The search covers 9 crystals of two elements, looking for a volume per atom of 12.64 Å³ within 0.50 Å³. I calculated the volume per atom for one candidate at a time, with PBE in VASP. The table below gives the mean atomic mass of each candidate, which was known in advance.

| candidate | structure | mean atomic mass (u) |
|---|---|---|
| Ti3H | Cu3Au type | 36.15 |
| WSe3 | Cu3Au type | 105.19 |
| ScSi6 | Im-3m | 30.50 |
| Si2N | P4/mmm | 23.39 |
| MgH2 | Immm | 8.77 |
| CdSi2 | I4/mcm | 56.19 |
| HfH6 | I4/mmm | 26.36 |
| CaSe | NiAs type | 59.52 |
| HfC | Pc | 95.25 |

Among crystals of two elements, a higher mean atomic mass has mostly gone with a larger volume per atom in earlier results. I used that to guide the choice.

The first candidate is MgH2, and its volume per atom comes out at 8.92 Å³. Since the value falls short, the next candidate is ScSi6, whose mean atomic mass of 30.50 u is higher. The result is 20.94 Å³. From a linear estimate based on the last two results, a mean atomic mass of about 15.50 u is needed. Among the remaining crystals Si2N, at 23.39 u, is nearest to that. It gives 12.35 Å³. That is close enough to 12.64 Å³, so the search stops with this crystal.